**Finding the pressure at which Si8SnC (R3m) reaches a target volume per atom**

The volume per atom of Si8SnC (R3m) should come to 18.1 Å³, within 0.1 Å³. Calculations in VASP with PBEsol show at which pressure this happens. Runs are possible only at 0, 3, 6 and 9 GPa.

The first run, at 0 GPa, gives 19.2 Å³. With the value too high, the search turns to 3 GPa, because pressure lowers the volume per atom. The run gives 18.6 Å³. The last two runs, joined by a straight line, point to about 5.5 GPa. The next run, at 6 GPa, the nearest available setting, gives 18.1 Å³. This meets the target of 18.1 Å³ within the tolerance, and the search stops.